We determine, through calculations with RPBE+D4 in the unnamed plane-wave code, the volume per atom at which the pressure of NaF (rock salt) equals −0.7 GPa within 0.2 GPa. Because the runs could be performed only at 13.035, 13.307, 13.578, 13.85 and 14.121 Å³, the search for the wanted value is restricted to these settings.

We begin at 14.121 Å³, which yields −1.4 GPa. The value so far was too low. Because a smaller volume means a higher pressure, the next run used 13.578 Å³, which gave 0.0 GPa. A linear estimate from the last two runs points to about 13.85 Å³, so we run at 13.85 Å³, the closest available setting, and obtain −0.8 GPa. The result falls within the tolerance, which ends the search after three runs.

Taken together, the runs form the sequence shown in the table below, from first to last.

| volume per atom (Å³) | pressure (GPa) |
|---|---|
| 14.121 | −1.4 |
| 13.578 | 0.0 |
| 13.85 | −0.8 |